We seek, among 15 crystals with the rock-salt structure, a crystal with a density of 2.89 g/cm³. A deviation of 0.30 g/cm³ is accepted. Each candidate is calculated separately with r2SCAN+D4, using VASP.

The mean atomic mass requires no new calculation. The table shows it for every candidate.

| candidate | mean atomic mass (u) |
|---|---|
| EuS | 92.01 |
| PbSe | 143.09 |
| AlN | 20.49 |
| ZrC | 51.62 |
| PbS | 119.63 |
| YTe | 108.25 |
| LiH | 3.97 |
| NdN | 79.12 |
| TaN | 97.48 |
| BaO | 76.66 |
| InPd | 110.62 |
| LiF | 12.97 |
| NiO | 37.35 |
| CdS | 72.23 |
| TiC | 29.94 |

Among crystals with the rock-salt structure, a higher mean atomic mass mostly goes with a higher density. We use this to guide the search.

We begin with NiO. The result is 6.81 g/cm³.

This is too high. The next candidate should have a lower mean atomic mass. We take LiF, with a mean atomic mass of 12.97 u. It gives 2.77 g/cm³.

The search is complete after two runs. This is the crystal sought.